## Search over pressure for a chosen density of Mo3Sb7 (Im-3m)

The target is a density of 8.483 g/cm³ for Mo3Sb7 (Im-3m), with a tolerance of 0.020 g/cm³. The setting varied is the pressure. Each run uses PET-OMat-S in UPET 0.3.1. Calculations are available only at 0, 1, 2, 3 and 4 GPa.

The search starts at 4 GPa. The result is 8.713 g/cm³. A result that is too high calls for a change of setting. The change is chosen because pressure raises the density. 3 GPa is taken next. It yields 8.636 g/cm³. A straight line through the last two runs reaches the target at about 1.0 GPa. The nearest available setting is 1 GPa. It gives 8.475 g/cm³. The target of 8.483 g/cm³ is reached within the tolerance. The search ends after three runs.